Screening crystals of space group R3m for a target density

We look among 10 crystals of space group R3m for one with a density of 3.2 g/cm³, within 0.1 g/cm³. The density is calculated for one candidate at a time, with PBE+D3(BJ) in CP2K. For each candidate, the known mean atomic mass is given below.

| candidate | mean atomic mass (u) |
|---|---|
| GaInS2 | 62.2 |
| Ga3Sb2As4P | 78.3 |
| GaAlSb2 | 85.1 |
| GaInSb2 | 107.0 |
| CdHgTeSe | 129.9 |
| AlInP2 | 50.9 |
| Zn4CdTe2S3 | 72.5 |
| GaAlP2 | 39.7 |
| Al4AsP3 | 34.5 |
| GaAlAs2 | 61.6 |

In earlier results for crystals of space group R3m, a higher density mostly comes with a higher mean atomic mass. Candidates are chosen with this in mind. We start with Al4AsP3. It gives 2.7 g/cm³. Below the target, the search moves to a higher mean atomic mass and takes AlInP2 (50.9 u). This gives 3.7 g/cm³. A straight line gives about 42.7 u for the mean atomic mass. Among the remaining crystals, GaAlP2 (39.7 u) is nearest. The result is 3.2 g/cm³. The result is close enough to 3.2 g/cm³, so this is the crystal looked for.